**Search over thickness of a film with (001) faces for a target band gap in SrS (rock salt)**

We search for the thickness of a film with (001) faces at which the band gap of SrS (rock salt) reaches 3.216 eV within 0.007 eV, using HSEsol calculations in VASP. A preceding relaxation with LDA provides the crystal structures used here. The available settings are limited to 8.9, 11.8, 14.8 and 17.7 Å.

The first run, at 8.9 Å, gives 3.354 eV.
The result at the extreme setting exceeds the target, which leaves settings on a single side. Of these, 11.8 Å is the next to run, and it returns 3.282 eV.
Since the previous step falls short, we proceed in the same direction to 14.8 Å, which yields 3.238 eV.
The value moves toward the target but does not reach it. We go further, to 17.7 Å, and obtain 3.212 eV.
This value is within the tolerance, which ends the search.